# A search of crystals of space group R3m for a prescribed maximum atomic spin moment

The target is a maximum atomic spin moment of 2.705 μB, with a tolerance of 0.060 μB, and the candidates are 11 crystals of space group R3m. Their maximum atomic spin moment is calculated individually with LDA in VASP. The volume per atom of each candidate is known from earlier calculations and is listed in the following table.

```
candidate   volume per atom (Å³)
CrCuSe2                    17.74
Fe3Co2Pd2                  11.73
Co3Pd3Sn2                  13.99
CrAgTeSe                   21.56
CrAgTeS                    19.82
MnCd4S5                    23.27
Co3Ag3Sn2                  16.01
Mn2Fe4CoNi                 10.29
Fe3Co3Si2                  10.33
Co3Au3Sn2                  16.25
Co3Cu3Sn2                  13.89
```

The selection relies on a trend found earlier for crystals of space group R3m: a larger volume per atom mostly accompanies a larger maximum atomic spin moment.

Starting with Mn2Fe4CoNi, one obtains 2.063 μB. Since the value is too low, the search moves to a larger volume per atom and takes Co3Cu3Sn2 (13.89 Å³), which yields 1.252 μB. The rule of thumb fails for Co3Cu3Sn2, whose result moved away from the target. Factors other than the volume per atom evidently contribute, and further candidates are examined. Being below the target, the result points to a crystal with a larger volume per atom. For CrAgTeSe, with 21.56 Å³, the calculation gives 2.822 μB. A straight line through the two latest results reaches the target at a volume per atom near 20.99 Å³. With 19.82 Å³, CrAgTeS is the nearest remaining candidate and gives 2.700 μB. The crystal thus meets the target of 2.705 μB, and no further candidate is examined.